# Finding the shear strain between [100] and [001] that gives Li2CdSiTe4 (I-4) a chosen minimum direct gap

Our task is to find the shear strain between [100] and [001] for which the minimum direct gap of Li2CdSiTe4 (I-4) comes to 1.729 eV, allowing a deviation of 0.004 eV. The calculations are done with PW91 in GPAW. Keep in mind that a different method, PBE, was used to relax the crystal structures before these calculations were done. Runs were not possible at arbitrary settings. We could use 0, +2.25, +4.5 and +6.75 % and no others.

Our first calculation is at +2.25 %. The result is 1.718 eV. The value is too low so far. Since one result says nothing about the direction, we try a second setting, 0 %, and obtain 1.728 eV. The value is within the tolerance, which completes the search after two runs.